Searching crystals of space group P3m1 that contain antimony for a target minimum direct gap

We searched 12 crystals of space group P3m1 that contain antimony for one with a minimum direct gap of 0.19 eV, within 0.03 eV. Each candidate was calculated in turn with PBE in FLEUR. We took the structures from earlier relaxations with PBEsol.

The table lists the mean atomic mass of each candidate, which was already known.

\begin{tabular}{lr}
\hline
candidate & mean atomic mass (u) \\
\hline
AlIn2Sb3 & 103.7 \\
Al3SbAs2 & 58.8 \\
AlGaSbAs & 73.3 \\
Mg3SbP & 45.1 \\
ScGaSb2 & 89.5 \\
B3Sb2P & 51.2 \\
B3SbAs2 & 50.7 \\
GaBSbP & 58.3 \\
CuSbS2 & 62.4 \\
Al2GaSb3 & 81.5 \\
AlGaSbP & 62.4 \\
Al4Sb2AsP & 57.2 \\
\hline
\end{tabular}

The choice of candidates followed a trend from earlier results for crystals of space group P3m1 that contain antimony. In these, the minimum direct gap mostly falls as the mean atomic mass rises.

The first candidate is AlGaSbP. Its minimum direct gap is 0.28 eV. The value is too high. The next candidate, AlGaSbAs, has a higher mean atomic mass of 73.3 u and gives 0.31 eV. AlGaSbAs does not follow the rule of thumb, since its result lies further from the target. The mean atomic mass is not the only factor. To lower the result, we chose Al2GaSb3, whose mean atomic mass is higher (81.5 u). This gives 0.56 eV. For Al2GaSb3, the value went the wrong way. The mean atomic mass alone does not decide the result. To lower the result, we chose AlIn2Sb3, whose mean atomic mass is higher (103.7 u). This gives 0.18 eV. The result lies within the tolerance. This crystal is the one sought for a target of 0.19 eV, found after four runs.